Task: find the biaxial strain in the (001) plane that brings the strain normal to the plane of Cs2Sn2Br3Cl3 (Pmm2) to 1.032 % (tolerance 0.200 %). Method: PET-OMAD-S, program: UPET 0.3.1. The set of settings for which results can be obtained is limited to -2.4, -1.2, +1.2 and +2.4 %.

First run: −2.4 %, result 2.396 %.

With the value too high, the next setting is chosen on the side indicated by physics: a crystal that is stretched in a plane usually gets thinner across it. This gives +1.2 %, with the result −1.110 %.

The linear estimate from the last two runs is about −1.0 %. The next run is at the nearest setting, −1.2 %, and gives 1.148 %.

The result lies within the tolerance, and the search stops here, after three runs.